### Adjustment of biaxial strain in the (100) plane to reach a prescribed volume per atom for HfFe2Si2 (Pbcm)

At which biaxial strain in the (100) plane does the volume per atom of HfFe2Si2 (Pbcm) come to 12.215 Å³, within 0.040 Å³? This is answered by MACE-MPA-0 calculations carried out in MACE 0.3.16. Calculations can be carried out only at -4.5, -3, -1.5 and 0 %.

A first run is made at -1.5 %, giving 12.491 Å³.

It is known that stretching a crystal usually gives it more volume. With the current value too high, -3 % was therefore chosen next, and 12.236 Å³ was obtained.

This result lies within the tolerance of the target value, so no further runs were made.